The aim was to find, among 11 crystals that contain boron, a crystal with a mean nearest-neighbour distance of 1.968 Å within 0.020 Å. Calculations used PBE in GPAW 26.7.0, one candidate after another.

The mean atomic mass of each candidate is known and given in the table.

```json
[
  {"candidate": "Sc3SnB", "structure": "Pm-3m", "mean atomic mass (u)": 52.88},
  {"candidate": "AlB2As3", "structure": "R32", "mean atomic mass (u)": 45.56},
  {"candidate": "FeCoB", "structure": "Ima2", "mean atomic mass (u)": 41.86},
  {"candidate": "In2BSb2As", "structure": "Pm", "mean atomic mass (u)": 93.15},
  {"candidate": "LiBSe2", "structure": "R3m", "mean atomic mass (u)": 43.92},
  {"candidate": "Ir2B3", "structure": "C2/m", "mean atomic mass (u)": 83.37},
  {"candidate": "NiB", "structure": "Pnma", "mean atomic mass (u)": 34.75},
  {"candidate": "NiAuB", "structure": "Pmn2_1", "mean atomic mass (u)": 88.82},
  {"candidate": "Nb2MoB6", "structure": "R-3m", "mean atomic mass (u)": 38.51},
  {"candidate": "InBSb2", "structure": "Cm", "mean atomic mass (u)": 92.29},
  {"candidate": "Ga3BP4", "structure": "P-43m", "mean atomic mass (u)": 42.98}
]
```

Earlier results for crystals that contain boron show that those with a higher mean atomic mass mostly have a larger mean nearest-neighbour distance. We used this to guide the choice. The first calculation, for InBSb2, gives 2.342 Å. To lower the result, we chose AlB2As3, whose mean atomic mass is lower (45.56 u). This gives 2.048 Å. The result exceeds the target. Nb2MoB6, with its lower mean atomic mass of 38.51 u, gives 1.977 Å. It is therefore the crystal we were looking for. The search took three runs.